Finding a wanted elastic constant C12 among crystals that contain lanthanum

The task is to identify, from 11 crystals that contain lanthanum, a crystal whose elastic constant C12 equals 50.1 GPa within 4.0 GPa. I proceed candidate by candidate, calculating the elastic constant C12 with PET-OMAD-S in UPET.

The table below gives the volume per atom for each candidate, as obtained in earlier calculations.

<table>
<tr><th>candidate</th><th>volume per atom (Å³)</th></tr>
<tr><td>LaSiGe (P6_3/mmc)</td><td>22.0</td></tr>
<tr><td>LaSc2N3 (P-3m1)</td><td>13.2</td></tr>
<tr><td>La2S3 (P-3m1)</td><td>26.1</td></tr>
<tr><td>CaLa2Hf (P-3m1)</td><td>31.6</td></tr>
<tr><td>LaAg2 (cubic Laves)</td><td>22.2</td></tr>
<tr><td>LaIrSi3 (I4mm)</td><td>17.7</td></tr>
<tr><td>LaAg (CsCl type)</td><td>26.7</td></tr>
<tr><td>LaScPb (I4/mmm)</td><td>29.2</td></tr>
<tr><td>LaOs2Si2 (I4/mmm)</td><td>17.6</td></tr>
<tr><td>LaAuSb2 (P4/nmm)</td><td>25.3</td></tr>
<tr><td>KLaTe2 (R-3m)</td><td>37.7</td></tr>
</table>

Earlier results for crystals that contain lanthanum show that those with a larger volume per atom mostly have a lower elastic constant C12. I use this to guide the choice of the next candidate.

1. I began with LaSc2N3, for which the elastic constant C12 comes out as 109.7 GPa.
2. Since the value exceeds the target, the next candidate should have a larger volume per atom. I chose La2S3 (26.1 Å³) and obtained 56.6 GPa.
3. On a linear estimate, the target corresponds to a volume per atom of about 27.7 Å³. Among the candidates not yet tried, LaAg is closest with 26.7 Å³. Its result is 54.0 GPa.

This is the crystal I was looking for, so the search ends here, after three runs.